In this example we ask which of 11 nitrogen-doped crystals that contain boron has a substitution energy of 2.96 eV, within 0.10 eV. The substitution energy is calculated for one candidate at a time, using PBEsol in the unnamed code.

We start from earlier calculations, which provide the change in volume per atom of each candidate. The following table summarizes them.

| candidate | crystal structure | defect | change in volume (%) |
|---|---|---|---|
| ScB2 | P6/mmm | N-doped, cell of 24 atoms | −2.0 |
| BaGeB2O6 | R-3 | N-doped, cell of 40 atoms | 0.5 |
| Sr2MgB2S6 | C2/m | N-doped, cell of 33 atoms | −0.9 |
| VB2 | P6/mmm | N-doped, cell of 24 atoms | 0.6 |
| AlMoB | Cmcm | N-doped, cell of 30 atoms | 1.3 |
| ThB2C | R-3m | N-doped, cell of 24 atoms | −1.2 |
| Hf3Ta3BC5 | Cm | N-doped, cell of 36 atoms | −0.2 |
| LaRh3B | Pm-3m | N-doped, cell of 40 atoms | −0.2 |
| B13C2 | R-3m | N-doped, cell of 60 atoms | −0.6 |
| MnB2 | P6/mmm | N-doped, cell of 24 atoms | 0.7 |
| NbB | Cmcm | N-doped, cell of 28 atoms | 0.8 |

To choose among the candidates, we can draw on earlier results for nitrogen-doped crystals that contain boron. In these, crystals with a larger change in volume per atom mostly have a higher substitution energy.

Our starting candidate is N-doped ScB2, whose substitution energy is found to be 0.34 eV. Since the value is too low, the next candidate should have a larger change in volume per atom. We take N-doped B13C2 (−0.6 %) and find 0.07 eV. This is a step in the wrong direction, although the rule of thumb suggested otherwise. The change in volume per atom is clearly not all that counts, as the case of N-doped B13C2 shows. We are below the target, so we look for a larger change in volume per atom. The choice falls on N-doped AlMoB, with 1.3 %, which gives 2.96 eV. With this result we have found the crystal we were looking for, and no further candidates need to be examined.